Here the task is to find, among 10 crystals that contain nickel, a crystal with a volume per atom of 9.71 Å³, within 0.20 Å³. The volume per atom is calculated in the unnamed plane-wave code with RPBE, candidate by candidate. The candidates and their known mean atomic masses are as follows.

| candidate | mean atomic mass (u) |
|---|---|
| NiSi (Pnma) | 43.4 |
| NiO (rock salt) | 37.3 |
| AlNi3 (Cu3Au type) | 50.8 |
| Ni3Si (Cu3Au type) | 51.0 |
| AlNi (CsCl type) | 42.8 |
| BeNi (CsCl type) | 33.9 |
| TiNi (CsCl type) | 53.3 |
| FeNi3 (Cu3Au type) | 58.0 |
| NiPt (P4/mmm) | 126.9 |
| ZnNi (P4/mmm) | 62.0 |

Since earlier results for crystals that contain nickel mostly pair a higher mean atomic mass with a larger volume per atom, the candidates are chosen accordingly. For AlNi3, the first candidate, the calculated volume per atom is 11.65 Å³. The value exceeds the target, so the search moves to a lower mean atomic mass, taking BeNi (33.9 u). Its result is 9.14 Å³. The last two results, joined by a straight line, point to a mean atomic mass of about 37.7 u. The next candidate is NiO, whose mean atomic mass of 37.3 u comes closest, and it gives 9.77 Å³. The value matches 9.71 Å³ within the tolerance, so this is the crystal sought.